Among 13 crystals of three elements, we seek a minimum direct gap of 3.723 eV, within 0.100 eV. Each trial is one PBE0 calculation in VASP 6.6.1. The geometries come from an earlier relaxation with another method, r2SCAN.

The mean atomic mass of each candidate is already known:

\begin{tabular}{lr}
\hline
candidate & mean atomic mass (u) \\
\hline
SrBi2O6 (P-31m) & 66.84 \\
In3BiP2 (I-4m2) & 102.56 \\
Sc3AlN4 (C2/m) & 27.23 \\
ZrSiC2 (P3m1) & 35.83 \\
Mg4IBr7 (Cm) & 65.29 \\
InAlN2 (Pca2\_1) & 42.45 \\
Cd5Se2S3 (Cm) & 81.62 \\
SiSn3O8 (R-3) & 42.68 \\
Na4HgSb2 (R-3m) & 76.58 \\
Sc2CdTe4 (I-4) & 101.82 \\
Lu4Ti3O12 (R-3) & 54.50 \\
Y4Sb2Te3 (P-43m) & 109.10 \\
CdHg4S5 (Imm2) & 107.51 \\
\hline
\end{tabular}

Use the trend found earlier for crystals of three elements: a higher mean atomic mass mostly means a smaller minimum direct gap. Candidate 1 is Na4HgSb2, which gives 2.109 eV. The result is below the target, so we move to a lower mean atomic mass and take SiSn3O8, at 42.68 u. Result: 3.792 eV. So SiSn3O8 is the crystal sought: 3.792 eV, found after two runs.